Using VASP with PBE, we determined which biaxial strain in the (0001) plane brings the volume per atom of La2O3 (P-3m1) to 16.849 Å³, allowing a deviation of 0.020 Å³. Runs are available at 0, +1, +2 and +3 % and at no other settings.

At 0 %, the calculated value is 16.603 Å³. Given that stretching a crystal usually gives it more volume, and that the value found so far is too low, the search continues at +2 %. The result there is 16.856 Å³. As this falls within the tolerance, the search stops, having taken two runs in total.